The volume per atom of ZnO2 (Pa-3) as a function of biaxial strain in the (110) plane, with a search for a target value

For ZnO2 (Pa-3), I want the biaxial strain in the (110) plane that puts the volume per atom at 9.47 Å³, within 0.01 Å³. The runs use PBEsol+D3 in SIESTA. Only the settings -0.5, 0, +0.5 and +1 % can be calculated here.

My first run is at +0.5 % and yields 9.57 Å³.

The value so far is too high. Since stretching a crystal usually gives it more volume, I moved to -0.5 %, which gave 9.47 Å³.

This is within the tolerance, so I stopped after two runs.